Among 12 crystals of two elements, one is sought whose density equals 3.20 g/cm³ within 0.20 g/cm³. The candidates are calculated one after the other with vdW-DF-cx in VASP. The candidates are listed below together with their known mean atomic mass.

| candidate | structure | mean atomic mass (u) |
|---|---|---|
| TiO2 | P4_2/mnm | 26.6 |
| MgS | wurtzite | 28.2 |
| Zr3Ge | Fm-3m | 86.6 |
| HgTe | zinc blende | 164.1 |
| HfS2 | CdI2 type | 80.9 |
| ScAl | CsCl type | 36.0 |
| TiPd | P4/mmm | 77.1 |
| CaF2 | P4/mmm | 26.0 |
| GaP | wurtzite | 50.3 |
| BN | Fmm2 | 12.4 |
| GaS | P6_3/mmc | 50.9 |
| InPd | rock salt | 110.6 |

Among crystals of two elements, a higher mean atomic mass has in earlier results mostly gone with a higher density, and the search is guided accordingly.

The first crystal calculated is MgS, with a result of 2.06 g/cm³.

As the value falls short of the target, the next candidate should have a higher mean atomic mass. This is GaS, at 50.9 u, which gives 3.88 g/cm³.

A straight line through the last two results puts the target at a mean atomic mass of about 42.4 u. Of the crystals left, ScAl comes nearest, with 36.0 u. It gives 3.16 g/cm³.

As this agrees with the target value of 3.20 g/cm³ within the tolerance, this crystal is the one sought.